We want the pressure at which Ga3AlN4 (Pm) has a volume per atom of 11.093 Å³. A deviation of up to 0.050 Å³ is acceptable. The calculations use MACE-MPA-0 in MACE. Only the settings 0, 5, 10, 15 and 20 GPa are open to us.

The first run, at 0 GPa, gives 11.440 Å³. So far the value is too high. We know that pressure lowers the volume per atom. The search therefore moves to 10 GPa. The result is 10.828 Å³. The last two runs define a straight line. That line hits the target at roughly 5.7 GPa. The run at 5 GPa, the nearest setting, gives 11.110 Å³. That result is close enough to the target of 11.093 Å³. The search stops here.